The question is at which pressure the volume per atom of K4CdAs2 (R-3m) reaches 38.43 Å³, within 0.40 Å³. It is answered by PET-MAD-S 1.6 calculations in UPET 0.3.1. Runs can be performed at the following settings only: 0, 2, 4 and 6 GPa.

The search is started at 2 GPa, where 34.69 Å³ results.
Because pressure lowers the volume per atom, a value that is too low indicates on which side the next setting should lie. The setting 0 GPa was taken and yielded 38.40 Å³.
The result lies close enough to the target, and no further runs are needed. In total, two runs were made.